This search covers 10 crystals that contain germanium. We seek an effective hole mass of 1.1 mₑ within 0.1 mₑ. Each candidate is calculated in turn with AM05 in VASP 6.6.1. The structures come from an earlier relaxation with PBEsol. Earlier calculations give the minimum direct gap of each candidate:

\begin{tabular}{lrr}
\hline
candidate & structure & minimum direct gap (eV) \\
\hline
Mg2Ge2N3Cl3 & R3 & 1.9 \\
Cs2Ge2BrCl5 & Cmmm & 0.5 \\
SiGeSn2O6 & R3 & 3.1 \\
Ge3Te2S & Cm & 0.4 \\
Si4GeC5 & I-4 & 2.0 \\
Mg2ZnGeO4 & P4mm & 1.8 \\
Si5GeN8 & Pm & 4.1 \\
Si5GeN8 & Cc & 4.2 \\
Mg2SiGeO6 & R3 & 4.8 \\
HfSi2GeO8 & Imm2 & 2.7 \\
\hline
\end{tabular}

Among crystals that contain germanium, those with a larger minimum direct gap mostly have a larger effective hole mass, according to earlier results. The search uses this trend. The first candidate is Si5GeN8 (Cc). Its effective hole mass comes out at 1.4 mₑ. This is too high, so a crystal with a smaller minimum direct gap is next: SiGeSn2O6, with 3.1 eV. It gives 0.5 mₑ. The last two results suggest, by a linear estimate, a minimum direct gap of about 3.8 eV. Si5GeN8 (Pm) is closest among those left, at 4.1 eV. It yields 1.1 mₑ. The tolerance is met. The search is complete after three runs.